**Dependence of the density of MnFe2Ni3 (P4/mmm) on biaxial strain in the (001) plane**

Aim: to find the biaxial strain in the (001) plane at which the density of MnFe2Ni3 (P4/mmm) reaches 9.25 g/cm³, within 0.01 g/cm³. Method: LDA calculations in VASP 6.6.1. Only the settings -1.6, -0.8, 0 and +0.8 % are available for the calculations.

The first run is made at 0 % and gives 9.33 g/cm³.

The current result is too high. It is known that stretching a crystal usually lowers its density, so the search moves to +0.8 %, where the value is 9.26 g/cm³.

This is within the tolerance, and the search ends.